The question addressed is which biaxial strain in the (0001) plane gives Ca3LiMgB3N6 (R-3m) a band gap of 2.021 eV to within 0.006 eV. The answer comes from a series of PBEsol calculations in the unnamed code. Calculations are limited to a fixed set of settings, namely 0, +1.2, +2.4 and +3.6 %.

Starting at 0 %, the workflow obtains 2.052 eV.

With the starting setting at the edge of what is available and its result above the target, the search can only proceed in one direction. It moves to +1.2 %, where the calculation returns 2.021 eV.

With this, the target of 2.021 eV is met within the tolerance, and no further runs are needed.